This memo reports a search among 14 crystals that contain scandium for one with a band gap of 0.9 eV, to within 0.2 eV. Candidates are calculated one after another with PBEsol using GPAW. Prior to the calculations, each structure was relaxed with PBE. Listed below is the mean atomic mass of each candidate, known in advance.

```
candidate    structure  mean atomic mass (u)
ScGaAu          P6_3mc                103.88
Sc2GeTe2Se2       Imm2                 82.24
ScAlIn2N4         P2/m                 44.70
ScAl2Ga2N5         P-1                 30.84
ScAlN2              Cm                 24.99
Sc3GaIn2N6          C2                 43.19
ScInO3             R32                 41.55
ScSb         rock salt                 83.36
Y2ScInN4          Pmmm                 49.20
LuScSi2O7           C2                 35.28
ScF3              R-3c                 25.49
ScGa3O6             R3                 35.01
Lu2ScAl9         P-3m1                 53.14
ScAlN2            C2/m                 24.99
```

For crystals that contain scandium, earlier results link a higher mean atomic mass to a smaller band gap in most cases. The choice of candidates follows that trend. First up is Lu2ScAl9, at 0.0 eV. That is too low, so a crystal with a lower mean atomic mass is next: ScInO3, with a mean atomic mass of 41.55 u. It gives 2.7 eV. From the last two results, a linear estimate calls for a mean atomic mass of roughly 49.28 u. Next is Y2ScInN4, with 49.20 u, returning 0.6 eV. Drawing a straight line through the last two points places the target near a mean atomic mass of 48.11 u. ScAlIn2N4 (44.70 u) is nearest among those left and gives 0.7 eV. Target of 0.9 eV met. This crystal is the one the search was after.